# Setting the volume per atom of CoNi3Si8 (Cmmm) by biaxial strain in the (010) plane

Target: a volume per atom of 13.302 Å³ for CoNi3Si8 (Cmmm), within 0.007 Å³. Setting: biaxial strain in the (010) plane. Method: SevenNet-l3i5 in SevenNet. Runs can be done only at 0, +0.75, +1.5 and +2.25 %, and at no other settings.

First up is 0 %, giving 13.154 Å³. So far the result is too low, and stretching a crystal usually gives it more volume. That points to +0.75 %, and the run there gives 13.195 Å³.

A linear estimate from the last two runs points to about +2.71 %. The closest setting we can use is +2.25 %, and it gives 13.303 Å³. Close enough to 13.302 Å³, so no further runs are needed.